Using GPAW with r2SCAN, several runs were made to find the strain along [100] under uniaxial stress at which SiGeO4 (Cmmm) has a band gap of 3.91 eV, allowing a difference of 0.01 eV. Calculations can only be carried out at the following settings: 0, +1, +2 and +3 %.

A first run is made at 0 %, and it gives 3.96 eV.

Since the first result was too high and it came from the setting at the very end of the range, the search had to move in the only direction left. This led to +1 %, which gave 3.91 eV. With this value inside the tolerance, the search is finished.